## Which of the crystals that contain tin meets a set minimum direct gap

This search looked for a minimum direct gap of 0.85 eV, within 0.10 eV, among 14 crystals that contain tin. The minimum direct gap was computed candidate by candidate with PBEsol in VASP 6.6.1. Earlier calculations had already given the volume per atom for every candidate. These values are shown in the table.

<table>
<tr><th>candidate</th><th>structure</th><th>volume per atom (Å³)</th></tr>
<tr><td>HfSnO3</td><td>P4mm</td><td>13.86</td></tr>
<tr><td>InCuSn2P4</td><td>I-4</td><td>23.07</td></tr>
<tr><td>BeAg2SnS4</td><td>I-42m</td><td>20.50</td></tr>
<tr><td>SnSb2O6</td><td>P-31m</td><td>14.26</td></tr>
<tr><td>SnF2</td><td>P4_12_12</td><td>17.38</td></tr>
<tr><td>CaSn2PbO6</td><td>Amm2</td><td>13.15</td></tr>
<tr><td>NbAlSn2O6</td><td>Amm2</td><td>12.28</td></tr>
<tr><td>CaSn2PbO6</td><td>Pmm2</td><td>13.51</td></tr>
<tr><td>Lu2MgSnO6</td><td>P4/mmm</td><td>11.78</td></tr>
<tr><td>Sc2SnO5</td><td>Cmcm</td><td>13.36</td></tr>
<tr><td>Hf2Sn2SeS7</td><td>P1</td><td>20.21</td></tr>
<tr><td>HfSi2SnO8</td><td>Imm2</td><td>10.09</td></tr>
<tr><td>SnSiO4</td><td>I4_1md</td><td>10.04</td></tr>
<tr><td>MgSn4O5</td><td>P6_3mc</td><td>17.82</td></tr>
</table>

The choice of candidates followed a trend seen in earlier results for crystals that contain tin: where the volume per atom was larger, the minimum direct gap was mostly smaller.

The search began with CaSn2PbO6 (Amm2), which gave 2.55 eV. Too high. A larger volume per atom was sought, and MgSn4O5, at 17.82 Å³, gave 0.79 eV. The result for MgSn4O5, 0.79 eV, met the target of 0.85 eV. The search ended after two runs.